The question for ZnAl6SiN8 (Pm) is at which biaxial strain in the (010) plane its band gap reaches 3.46 eV, within 0.01 eV. We answer it with PBE calculations in the unnamed code. We can run the calculation at -1.5, -0.75, 0, +0.75 and +1.5 %, but not at settings between these values.

At +0.75 %, the starting point, the result is 3.32 eV.

The result falls short of the target, but one run alone cannot show which way to move. We therefore ran +1.5 %, which gives 3.26 eV.

The last two runs define a straight line that crosses the target at about -1.00 %. At -0.75 %, the closest setting we can use, the result is 3.42 eV.

A linear estimate from the two most recent runs gives about -1.31 %. The nearest available setting is -1.5 %, which yields 3.46 eV.

This lies close enough to the target value of 3.46 eV, so no further runs are needed.

For reference, all of these runs are collected in the following table in the order they were carried out.

| strain (%) | band gap (eV) |
|---|---|
| 0.75 | 3.32 |
| 1.5 | 3.26 |
| -0.75 | 3.42 |
| -1.5 | 3.46 |